Among 10 crystals of space group Fmm2 that contain oxygen, the task is to identify a crystal whose band gap equals 4.34 eV within 0.10 eV. Each candidate in turn is calculated with PBEsol in VASP 6.6.1. For each candidate, the mean nearest-neighbour distance is already known from earlier calculations. These values are listed below.

```
candidate      mean nearest-neighbour distance (Å)
Li4CuAgAu2O4                                 1.952
Ca12Bi2Sb3PO3                                2.634
Si3SnO8                                      1.636
Lu3GeN3O2                                    2.018
Hf2SiGeO8                                    1.750
TiSi3O8                                      1.632
HfSi2SnO8                                    1.715
Y3GeN3O2                                     2.046
Si3GeO8                                      1.620
Ca12BiSb3P2O3                                2.599
```

The choice was guided by a trend seen in earlier results for crystals of space group Fmm2 that contain oxygen, namely that a larger mean nearest-neighbour distance mostly comes with a smaller band gap.

The first calculation is made for Y3GeN3O2 and gives 2.27 eV. With the result too low, Si3GeO8 is chosen next for its smaller mean nearest-neighbour distance of 1.620 Å. It gives 4.77 eV. By a linear estimate from the last two runs, the target lies at a mean nearest-neighbour distance of about 1.693 Å. The calculation for the nearest remaining candidate, HfSi2SnO8 with 1.715 Å, gives 3.47 eV. A straight line through the last two results puts the target at a mean nearest-neighbour distance of about 1.651 Å. Of the remaining candidates, Si3SnO8 comes nearest, with 1.636 Å, and it gives 3.47 eV. The value falls short of the target, and the search therefore moves to a smaller mean nearest-neighbour distance. For TiSi3O8, with a mean nearest-neighbour distance of 1.632 Å, the result is 4.28 eV. With this result the search is complete: this crystal is the one that was looked for, and it took five runs to find it.